Finding a crystal with a wanted elastic constant C12 among crystals that contain calcium

This search goes through 10 crystals that contain calcium to find one with an elastic constant C12 of 70.7 GPa, within 3.0 GPa. The elastic constant C12 is calculated with SevenNet-l3i5 in SevenNet, one candidate at a time.

Since the formation energy of each candidate was calculated earlier, we can list it right away:

\begin{tabular}{lrr}
\hline
candidate & structure & formation energy (eV/atom) \\
\hline
Ca3Hf4SnO12 & Im-3 & -3.15 \\
CaGaO & P4/nmm & -1.79 \\
CaMg2HgSe4 & R3m & -1.07 \\
BaCaZr2O6 & P4/mmm & -3.15 \\
BaCaRu2O6 & P4/mmm & -1.68 \\
Ca2MgTeO6 & Fm-3m & -2.22 \\
CaSc2SnO6 & R-3 & -2.81 \\
Ca3MgO & Pm-3m & -1.16 \\
CaPd2AsP & P4mm & -0.79 \\
Ca2ZrVS6 & P-3m1 & -1.34 \\
\hline
\end{tabular}

For crystals that contain calcium, earlier results show a common pattern: when the formation energy is higher, the elastic constant C12 is mostly lower. Let's use that to pick candidates.

First on the list is BaCaZr2O6, which gives an elastic constant C12 of 80.2 GPa. Because the result is too high, we choose CaSc2SnO6, whose formation energy of -2.81 eV/atom is higher. Its result is 93.7 GPa. Here CaSc2SnO6 breaks the rule of thumb, since its result lies further from the target. This shows that formation energy is not everything, so we keep searching. Because the result is too high, we choose Ca2MgTeO6, whose formation energy of -2.22 eV/atom is higher. Its result is 68.9 GPa. Here we have found the crystal we wanted, after three runs.